Which biaxial strain in the (100) plane gives NbWO4 (Cmmm) the mean nearest-neighbour distance we want?

The task is to find the biaxial strain in the (100) plane at which NbWO4 (Cmmm) has a mean nearest-neighbour distance of 1.949 Å, within 0.002 Å, using LDA calculations in VASP. The calculations can only be run at a fixed set of settings: -2.4, -1.6, -0.8 and 0 %.

The search opens at 0 %, with a result of 1.980 Å.
The result so far is too high, and physics points the way: stretching a crystal usually moves its atoms apart. Moving accordingly to -0.8 % gives 1.970 Å.
Going by a straight line through the last two runs, the target should be near -2.48 %. The nearest setting, -2.4 %, produces 1.950 Å.
Close enough: the search is complete.